### Search among point defects in crystals that contain aluminium for a target maximum gap near the Fermi level

Which of 9 point defects in crystals that contain aluminium has a maximum gap near the Fermi level of 0.46 eV, within 0.06 eV? The maximum gap near the Fermi level is calculated one candidate at a time with PBEsol in VASP. Earlier calculations provide the distance to the site's neighbours for all candidates. They are listed here.

| candidate | crystal structure | defect | mean distance to neighbours (Å) |
|---|---|---|---|
| Al4SbAs2P | P3m1 | Sn-doped, cell of 32 atoms | 2.591 |
| AlSb | wurtzite | Ti-doped, cell of 36 atoms | 2.696 |
| Al2Ga4As5P | P3m1 | Zn-doped, cell of 36 atoms | 2.426 |
| AlGa4N5 | R3m | Cd-doped, cell of 40 atoms | 2.153 |
| MgAlInO4 | R3m | Pb-doped, cell of 28 atoms | 2.186 |
| YAlO3 | R-3c | 25% Cd | 2.199 |
| Al3GaIn2Sb6 | Cm | 8.33% Te | 2.853 |
| Al4C3 | R-3m | N-doped, −1.5% biaxial strain in the (0001) plane, cell of 28 atoms | 1.912 |
| AlGa2Sb3 | I-4m2 | Si-doped, −1% biaxial strain in the (001) plane, cell of 30 atoms | 2.621 |

Among point defects in crystals that contain aluminium, earlier results link a larger distance to the site's neighbours to a smaller maximum gap near the Fermi level in most cases. We use this to choose.

A first calculation on Pb-doped MgAlInO4 gives 1.12 eV.

To bring the value down, a crystal with a larger distance to the site's neighbours is chosen. This is Zn-doped Al2Ga4As5P (2.426 Å), which gives 0.63 eV.

A straight line through the last two results puts the target at a distance to the site's neighbours of about 2.509 Å. Of those left, Sn-doped Al4SbAs2P is nearest, with 2.591 Å. It gives 0.42 eV.

This meets the target of 0.46 eV. The search ends here.